Question: which of 13 crystals of space group I-4m2 has a Young's modulus of 163.21 GPa, within 3.00 GPa? The Young's modulus is calculated with r2SCAN in VASP, one candidate at a time. Below is the volume per atom for each candidate, taken from earlier calculations.

| candidate | volume per atom (Å³) |
|---|---|
| Cd2HgTe3 | 35.4 |
| In3AsP2 | 26.6 |
| Al3P2N | 16.5 |
| Al3As2P | 22.0 |
| In3SbAs2 | 30.7 |
| Al3As2N | 17.7 |
| AlGa2P3 | 20.3 |
| Al2CuAsSe2 | 22.0 |
| Si2Sn | 24.6 |
| AlIn2As3 | 26.5 |
| Al2GaP3 | 20.4 |
| Al3AsP2 | 21.2 |
| GaIn2As2P | 25.6 |

Earlier results for crystals of space group I-4m2 show a trend. Those with a larger volume per atom mostly have a lower Young's modulus. This guides the choice.

1. Start with Al3AsP2. Result: 125.28 GPa.
2. The last result is too low. So a crystal with a smaller volume per atom is next: Al3P2N, with 16.5 Å³. It gives 161.17 GPa.

The result is within the tolerance. The search ends with this crystal.